## Determination of the thickness of a film with (010) faces at which MgSiN2 (Pna2_1) attains a prescribed electron affinity

At which thickness of a film with (010) faces does the electron affinity of MgSiN2 (Pna2_1) come to 2.778 eV, within 0.010 eV? Calculations with PBE, carried out in VASP 6.6.1, are used to answer this. Runs are possible at 6.5, 9.7, 13 and 16.2 Å, and at no intermediate or other setting.

Starting at 9.7 Å, the calculation gives 2.604 eV. The value is too low, and with only one run the direction is undetermined. The second run, at 6.5 Å, gives 2.777 eV. This is within the tolerance, and the search ends here.